Which of 9 crystals of space group P-4m2 has a formation energy of −0.494 eV/atom, within 0.060 eV/atom? The formation energy is calculated with optB88-vdW in VASP, one candidate at a time. Table: mean nearest-neighbour distance of each candidate, from earlier calculations.

```
candidate  mean nearest-neighbour distance (Å)
Zr2CuSb3                                  2.90
SnPbC2                                    2.24
Zr2PdSb3                                  2.93
SiPbC2                                    2.02
GaBP2                                     2.13
ScInCdC2                                  2.37
Ge3C                                      2.21
GePbC2                                    2.10
SiGe3                                     2.46
```

Guide for the choice: in earlier results for crystals of space group P-4m2, the formation energy was mostly lower where the mean nearest-neighbour distance was larger.

The first candidate is GePbC2, with a formation energy of 0.987 eV/atom. Too high, so next comes a crystal with a larger mean nearest-neighbour distance: Zr2CuSb3, at 2.90 Å. It gives −0.471 eV/atom. The crystal fits the target −0.494 eV/atom. The search is finished.